Using GPAW 26.7.0 with PBE, we search for the strain along [001] under uniaxial stress at which TaNbSe5 (Cm) reaches a density of 5.130 g/cm³, within 0.010 g/cm³. Calculations are available only at the following settings: -3, -1.5, 0, +1.5 and +3 %.

At 0 %, the first calculation gives 4.979 g/cm³.

The value so far is too low. Since stretching a crystal usually lowers its density, the next setting should lie on the side this indicates, so we try -3 %. It gives 5.127 g/cm³. The result lies within the tolerance, so no further runs are needed.